Here the search runs over crystals, not settings: 14 crystals that contain calcium, each calculated in turn with PBEsol in Quantum ESPRESSO, until one has a maximum zone-centre phonon frequency without LO shift of 416.02 cm⁻¹ within 30.00 cm⁻¹. Here is the volume per atom of each candidate, as found in earlier calculations.

```
candidate         structure  volume per atom (Å³)
Sr3CaSe4              Pm-3m                28.696
CaSeO4                F-43m                16.757
Ca2MgPN              P4/mmm                18.275
CaS               rock salt                22.327
CsCaCl3    cubic perovskite                30.628
Ca3PCl3               Pm-3m                25.344
KCaF3      cubic perovskite                17.071
Ca2SO                P4/mmm                18.418
CaPd2Ge2             I4/mmm                18.415
Ca4Bi2O              I4/mmm                25.717
CaTa2O6            P4_2/mnm                12.505
SrCa2S3               P-3m1                23.703
Ca2Si                  Pnma                26.563
Ca2MgO3               P-3m1                12.128
```

Earlier results for crystals that contain calcium show that those with a larger volume per atom mostly have a lower maximum zone-centre phonon frequency without LO shift. We use this to guide the choice.

Starting with CaTa2O6, we get a maximum zone-centre phonon frequency without LO shift of 873.55 cm⁻¹.

Since the value is too high, the next candidate has a larger volume per atom: SrCa2S3 with 23.703 Å³, giving 307.67 cm⁻¹.

From the last two results, a linear estimate gives a volume per atom of about 21.559 Å³. We take CaS, the nearest remaining crystal at 22.327 Å³, and get 230.81 cm⁻¹.

The rule of thumb fails for CaS: its result moved away from the target. The volume per atom is not the whole story, so we go on. Since the value is too low, the next candidate has a smaller volume per atom: KCaF3 with 17.071 Å³, giving 425.29 cm⁻¹.

This crystal meets the target within the tolerance, and the search ends after four runs.